**Screening of crystals of space group P1 that contain platinum for a set volume per atom**

Here, 12 crystals of space group P1 that contain platinum are candidates, and the task is to find one whose volume per atom is 16.4 Å³, within 0.3 Å³. Volume per atom is calculated for each in turn with PBEsol in VASP 6.6.1.

The mean atomic mass of each candidate is already known and is listed below.

| candidate | mean atomic mass (u) |
|---|---|
| AgAu3Pt | 179 |
| Pd3Pt5Se8 | 120 |
| Al3PdPt3Ge | 106 |
| La9Pd5Pt | 132 |
| Ag2Au3Pt5 | 178 |
| Pt3Te2Se2S2 | 118 |
| PdPt7Si7Ge | 109 |
| Pt2Te3Se | 142 |
| AuPtGe5Sn3 | 111 |
| Al4Co2CuPt | 61 |
| Al3Pd2Pt2Ge | 95 |
| Pd5Pt3Se8 | 109 |

Guiding the choice here is a trend from earlier results for crystals of space group P1 that contain platinum, in which a higher mean atomic mass mostly comes with a larger volume per atom.

Ag2Au3Pt5 is the first candidate. Its volume per atom is 15.8 Å³.

Since the result is too low, AgAu3Pt is chosen for its higher mean atomic mass (179 u). It gives 16.4 Å³.

Here the result falls within the tolerance, identifying this crystal as the one looked for.